Here the pressure is varied until the volume per atom of MgCd4O5 (Cm) comes to 14.232 Å³, allowing 0.100 Å³ either way. Each run is a PBEsol calculation in the unnamed code. Of all the settings one might want, only 0, 2.5, 5 and 10 GPa can actually be computed.

Starting at 10 GPa, the calculation gives 14.001 Å³. The value so far is too low. Since pressure lowers the volume per atom, the next setting to try is 5 GPa, which gives 14.520 Å³. The search ends without a match. Settings 5 GPa and 10 GPa are neighbours, and their results bracket 14.232 Å³, yet both fall outside the tolerance. Of the two, 10 GPa comes closest at 14.001 Å³. Interpolating linearly between them puts the target at roughly 7.8 GPa.